At which strain along [100] under uniaxial stress does the volume per atom of AlIn5N6 (Cm) come to 14.61 Å³, within 0.01 Å³? Calculations with PBEsol in VASP 6.6.1 answer the question. Runs exist only at the following settings: 0, +0.75, +1.5 and +2.25 %.

The search begins at 0 %, which gives 14.57 Å³. So far the result is too low. Because stretching a crystal usually gives it more volume, the next run uses +0.75 % and obtains 14.61 Å³. This value falls within the tolerance of the target, so the search ends here after two runs.